### Finding the biaxial strain in the (0001) plane that gives AlGa2InO6 (R3) the wanted minimum direct gap

We looked for the biaxial strain in the (0001) plane at which the minimum direct gap of AlGa2InO6 (R3) comes to 2.70 eV, give or take 0.01 eV. All runs were done with WC in SIESTA 5.4.2. Keep in mind that results exist only at -1.5, -1, -0.5 and 0 %.

The first run, at 0 %, gives 2.55 eV. At the end of the range, the first run gave a value that is too low. That leaves settings on one side only. Next is -1 %, which gives 2.66 eV. Going by a straight line through the last two runs, the target should be at about -1.36 %. Running at the nearest setting, -1.5 %, gives 2.71 eV. This is close enough to the target of 2.70 eV, and the search ends after three runs.